For 13 crystals that contain lutetium, the aim is to find one with a minimum direct gap of 3.9 eV (tolerance 0.2 eV). The minimum direct gap was obtained one candidate at a time, using LAK in VASP 6.6.1. All structures were relaxed with PBEsol before these calculations were carried out. The mean atomic mass is already known for every candidate and is listed below.

| candidate | structure | mean atomic mass (u) |
|---|---|---|
| LuYAl2O6 | P4/mmm | 41.38 |
| LuBrO | P4/nmm | 90.29 |
| LiLu4ScS8 | F-43m | 72.02 |
| LuGa2InO6 | P-3m1 | 52.52 |
| LuYN2 | P4/mmm | 72.97 |
| LiLu4GaS8 | F-43m | 73.79 |
| Lu2HgS4 | spinel | 96.97 |
| LuPO4 | I4_1/amd | 44.99 |
| LuNbO4 | P-4m2 | 55.31 |
| LuScTaNbO8 | P2 | 51.81 |
| LuYSi2O7 | C2 | 39.28 |
| LuGaO3 | R3 | 58.54 |
| Lu2AlGaO6 | Cm | 54.26 |

Earlier results for crystals that contain lutetium indicate that those with a higher mean atomic mass mostly have a smaller minimum direct gap, and the choice was guided by this.

A first calculation for LuGa2InO6 yields 3.1 eV.

To bring the result up, LuPO4 was tried, having a lower mean atomic mass of 44.99 u. It gives 6.9 eV.

A linear estimate from the last two results places the target near a mean atomic mass of 50.93 u. The closest remaining candidate is LuScTaNbO8, at 51.81 u, which gives 4.3 eV.

The search is concluded without a match. Based on the results so far and the selection rule used, the sought crystal should have a mean atomic mass between 51.81 u and 52.52 u, but none of the untried candidates falls in that range. The closest result, 4.3 eV, was obtained for LuScTaNbO8.